Controlling the mean nearest-neighbour distance of Ba2NbFeO6 (P4/mmm) through the biaxial strain in the (110) plane

The question addressed here was at which biaxial strain in the (110) plane the mean nearest-neighbour distance of Ba2NbFeO6 (P4/mmm) would equal 2.1403 Å to within 0.0010 Å. It was answered with PBEsol calculations in GPAW. The grid of settings comprised -1.6, -0.8, 0, +0.8 and +1.6 % only.

The initial setting was −1.6 %, giving 2.1253 Å. Because stretching a crystal usually moves its atoms apart, and the result up to that point was too low, 0 % was chosen next. It gave 2.1350 Å. According to a linear estimate based on the last two runs, the target lay at about +0.87 %. The next run was therefore made at +0.8 %, giving 2.1404 Å. The value was within the tolerance, and the search was complete after three runs.

All runs described above are listed in the table below in the order in which they were performed.

```
strain (%)  mean nearest-neighbour distance (Å)
−1.6                                     2.1253
0                                        2.1350
0.8                                      2.1404
```